**Determination of the share of Se replaced by S at which Sn3PbSe4 (Pm-3m) attains a specified transverse speed of sound**

For Sn3PbSe4 (Pm-3m), runs with r2SCAN in VASP 6.6.1 were used to locate the share of Se replaced by S that gives a transverse speed of sound of 2.151 km/s ± 0.010 km/s. Calculations are available only at the following settings: 0, 25, 50, 75 and 100 %.

A first calculation at 100 % gives 2.369 km/s. A value that is too high at the outermost setting leaves only one direction open. This was the outcome of the first run, and the search continued with 50 %, which gave 2.244 km/s.

The change was in the correct direction but too small, so the search continues to 25 %, which gives 2.194 km/s. A straight line through the last two runs reaches the target at about 4 %. The nearest available setting is 0 %, which gives 2.148 km/s. With this result the target of 2.151 km/s is met within the tolerance, and the search ends.